We search for the biaxial strain in the (001) plane at which the c-axis lattice thermal conductivity at 300 K of Mg2SiO4 (spinel) reaches 32.26 W/(m K) within 0.40 W/(m K), computing each run with PET-MAD-S 1.6 in UPET. We restrict the calculations to the settings -1.6, -0.8, +0.8 and +1.6 %, since the setup admits no others.

The first run, at -1.6 %, gives 33.38 W/(m K).

An extreme setting opens the search, and its result exceeds the target. The remaining candidates therefore all lie on one side. The protocol now runs -0.8 % and records 32.24 W/(m K). That meets the tolerance, so no further run is needed.